A screen of crystals that contain tin for a chosen elastic constant C11

The task is to find, among 11 crystals that contain tin, a crystal whose elastic constant C11 is 89 GPa, within 2 GPa. Each candidate is calculated in turn with MACE-MPA-0 as implemented in MACE. Earlier calculations provide the mean nearest-neighbour distance for every candidate. These values are collected below.

```
candidate	structure	mean nearest-neighbour distance (Å)
Si11Sn	P3m1	2.40
Zn4SnO5	R3m	2.03
AuPd2SnSb	P3m1	2.73
Mg2CdSnS4	P4/mmm	2.67
NaLiSn4O6	P-3m1	2.25
Al2GeSnO6	R3	1.96
Mn2AlGaSn2	P4mm	2.64
CuAu5Sn6	P-3m1	2.80
Li9Sn4	P6_3/mmc	2.80
CuAgPdSn	F-43m	2.80
NiSnSe	P2_13	2.49
```

Among crystals that contain tin, a larger mean nearest-neighbour distance has mostly gone together with a lower elastic constant C11 in earlier results, and the choice of candidates is guided by this. The first candidate is Si11Sn, with an elastic constant C11 of 136 GPa. With the result above the target, we continue with Mg2CdSnS4, whose mean nearest-neighbour distance is larger at 2.67 Å. It gives 101 GPa. A linear estimate from the last two results places the target near a mean nearest-neighbour distance of 2.76 Å. The closest remaining candidate is AuPd2SnSb (2.73 Å), which yields 122 GPa. Contrary to the rule of thumb, AuPd2SnSb takes the result further from the target. The mean nearest-neighbour distance evidently does not decide alone, and we continue. With the result above the target, we continue with CuAu5Sn6, whose mean nearest-neighbour distance is larger at 2.80 Å. It gives 90 GPa. No further crystals need to be examined, since this one meets the target within the tolerance.